## Which of the crystals of space group Pnma meets a set mean nearest-neighbour distance

The aim was to find which of 14 crystals of space group Pnma had a mean nearest-neighbour distance of 2.49 Å, within 0.03 Å. The mean nearest-neighbour distance was calculated for one candidate at a time with PBEsol in the unnamed plane-wave code.

The mean atomic mass of each candidate was already known and is listed below.

| candidate | mean atomic mass (u) |
|---|---|
| MnInO3 | 44 |
| CaGaPt | 102 |
| LaScSe3 | 84 |
| LaLuSe3 | 110 |
| TiSi | 38 |
| BaFe2Se3 | 81 |
| Y2O3 | 45 |
| Sr3SiO | 61 |
| CaCuBi | 104 |
| LaLuO3 | 72 |
| TlAgSe | 130 |
| LaLuS3 | 82 |
| InS | 73 |
| ScBiO3 | 60 |

The search drew on earlier results for crystals of space group Pnma, in which a higher mean atomic mass mostly coincided with a larger mean nearest-neighbour distance. The first calculation, for MnInO3, returned 2.01 Å. Below target, so the search moved to a higher mean atomic mass: LaScSe3 (84 u) gave 2.71 Å. A straight line through the last two results put the target at a mean atomic mass of about 71 u. Of the remaining candidates, LaLuO3 came nearest (72 u) and gave 2.23 Å. Linear estimate of the mean atomic mass at the target: about 78 u. Nearest remaining candidate: BaFe2Se3 (81 u). Result: 2.51 Å. With this result inside the tolerance, the crystal was identified and no further candidates were examined. The search used four runs.